**Os (hcp): volume per atom as a function of pressure**

Which pressure gives Os (hcp) a volume per atom of 13.75 Å³? The tolerance is 0.02 Å³. Runs with PET-MAD-S 1.6 in UPET settle this. Each run must use one of the settings 0, 2.5, 5 and 7.5 GPa.

The first run, at 5 GPa, gives 13.85 Å³. The result up to now is too high. The relevant fact is that pressure lowers the volume per atom. This points toward 7.5 GPa. At 7.5 GPa the value is 13.75 Å³. This lies within the tolerance, and the search ends.